**Screening films that contain tin for a given surface energy**

Among 11 films that contain tin, one with a surface energy of 0.85 J/m², within 0.03 J/m², is sought. Candidates are calculated one at a time with LDA in VASP.

Earlier calculations give the mean nearest-neighbour distance of each candidate, as listed below.

| candidate | crystal structure | film | mean nearest-neighbour distance (Å) |
|---|---|---|---|
| Li2AgSn(110) | Heusler | 8.9 Å | 2.78 |
| PtSn2(111) | fluorite | 15.1 Å | 2.75 |
| CuAuSn2(010) | Pnnm | 10.8 Å | 2.62 |
| SnSiO4(010) | Cmmm | 6.4 Å | 1.84 |
| SnPbSb2(11-20) | R3m | 8.3 Å | 2.89 |
| AuSn2(111) | fluorite | 15.3 Å | 2.84 |
| In2CuIrSn2(11-20) | R-3m | 6.7 Å | 2.66 |
| CuPtSn2(10-10) | P-3m1 | 14.1 Å | 2.61 |
| Ni3Sn(0001) | P6_3/mmc | 6.3 Å | 2.50 |
| HfSnO4(100) | Cmmm | 10.1 Å | 2.00 |
| CoNiSiSn(110) | P4mm | 6.8 Å | 2.31 |

For films that contain tin, earlier results show that the surface energy is mostly lower when the mean nearest-neighbour distance is larger, so the next candidate is chosen with that in mind.

1. PtSn2(111) comes first. Its surface energy is 0.71 J/m².
2. Too low, so the search moves to a smaller mean nearest-neighbour distance. CuAuSn2(010), at 2.62 Å, gives 0.85 J/m².

It is therefore the crystal that was sought, and no further candidates need checking.